# Screening crystals that contain gallium for a target isotopically pure lattice thermal conductivity at 300 K

Which of 13 crystals that contain gallium has an isotopically pure lattice thermal conductivity at 300 K of 39 W/(m K), within 3 W/(m K)? The isotopically pure lattice thermal conductivity at 300 K is calculated for one candidate at a time, with PBEsol in VASP 6.6.1. The table below shows the transverse speed of sound for each candidate. The values come from earlier calculations.

| candidate | transverse speed of sound (km/s) |
|---|---|
| GaInN2 (Pmc2_1) | 3.36 |
| Al2GaN3 (I4/mmm) | 6.08 |
| GaAl3As4 (P-43m) | 3.14 |
| Al2GaInSb4 (P3m1) | 2.27 |
| Ga3SbP2 (I-4m2) | 2.98 |
| Ga3AsP2 (I-4m2) | 3.29 |
| Zn2GaCuS4 (I-42m) | 2.89 |
| GaIn2Sb3 (I-4m2) | 2.00 |
| Ga2CdS4 (I-4) | 2.37 |
| ScAl2GaN4 (I-4) | 4.40 |
| Al2GaBN4 (I-4) | 5.85 |
| ScAl2GaN4 (R-3m) | 5.80 |
| GaInN2 (I-42d) | 3.37 |

For crystals that contain gallium, earlier results link the transverse speed of sound and the isotopically pure lattice thermal conductivity at 300 K. A higher transverse speed of sound mostly means a higher isotopically pure lattice thermal conductivity at 300 K. The choice of candidates follows this rule. For Al2GaBN4, the first candidate, the calculated isotopically pure lattice thermal conductivity at 300 K is 75 W/(m K). The value exceeds the target. GaInN2 (I-42d), whose transverse speed of sound is lower at 3.37 km/s, is calculated next. It gives 61 W/(m K). Too high. A crystal with a lower transverse speed of sound is next. GaIn2Sb3 has 2.00 km/s and gives 9 W/(m K). By a linear estimate, the target needs a transverse speed of sound of about 2.79 km/s. Among the remaining crystals, Zn2GaCuS4 is closest at 2.89 km/s. Its result is 20 W/(m K). The result is below the target. The next choice is Ga3AsP2, with a higher transverse speed of sound of 3.29 km/s. It gives 38 W/(m K). This is the crystal we were looking for. No more candidates are needed.